The task: find the share of In replaced by Ga that gives InN (zinc blende) a maximum zone-centre vibration frequency of 628.61 cm⁻¹, within 8.00 cm⁻¹. We calculate with PBEsol in VASP. Only a fixed set of settings is available: 0, 25, 50, 75 and 100 %.

The first run, at 0 %, gives 560.67 cm⁻¹. With the first run placed at the extreme end of the range and its result too low, the search could only move in one direction. 25 % was therefore tried next, giving 596.04 cm⁻¹. A straight line through the last two runs reaches the target at about 48 %. The nearest available setting is 50 %. It gives 611.17 cm⁻¹. We draw a straight line through the last two results. It hits the target near 79 %. We run at 75 %, the closest setting, and get 650.22 cm⁻¹. Two neighbouring settings, 50 % and 75 %, enclose the target of 628.61 cm⁻¹. Still, both results miss the tolerance, and no setting lies between them. We take 50 % as the closest, at 611.17 cm⁻¹. The straight-line estimate for the target is about 61 %.